The question is at which pressure the lattice parameter a of H3C8N2O2 (P2_1) comes to 3.4057 Å, within 0.0100 Å. It was answered by calculations with r2SCAN+D3(BJ) using the unnamed code. Results can be obtained at 1.5, 3, 4.5 and 6 GPa, and at no other settings.

At 1.5 GPa, the first calculation yielded 3.5604 Å. Because pressure usually shortens the lattice parameters, a value that is too high indicates on which side the next setting should lie. Accordingly, 4.5 GPa was tried, with a result of 3.4025 Å. The search was concluded at 4.5 GPa, where 3.4025 Å meets the target, after two runs. Exactly 3.4057 Å would be obtained at about 4.44 GPa, according to interpolation between the runs.